For ReO3 (ReO3 type), we want to find the biaxial strain in the (001) plane at which the in-plane stress comes to -9.550 GPa, within 2.000 GPa. We answer this with calculations using PET-OMat-S in UPET. We cannot choose any setting we like here. The only ones we can run are -2.4, -1.2, +1.2 and +2.4 %.

Our first calculation is at +2.4 %, and the result is 13.165 GPa. Let us use what we know from physics. The current value is too high, and more stretching needs more tensile stress. That points us toward -1.2 %, and the calculation gives -8.179 GPa. We have reached -9.550 GPa within the tolerance, and the search ends here.